The target for Al2AsP (R3m) is an electronic permittivity of 8.90, within 0.01. The setting to find is the biaxial strain in the (0001) plane, and PBEsol calculations in VASP 6.6.1 are used for it. Only a fixed set of settings can be run here: 0, +1, +2 and +3 %.

A first run at +3 % comes out at 9.14. Too high on the first run, at the edge of the range. Only one direction is left to search. With +2 %, the result is 9.04. The linear estimate from the last two runs is about +0.6 %. The closest available setting is +1 %, and it gives 8.96. A linear estimate from the last two points puts the target near +0.2 %. We run the closest available setting, 0 %, and get 8.90. That is within the tolerance, so the search stops here.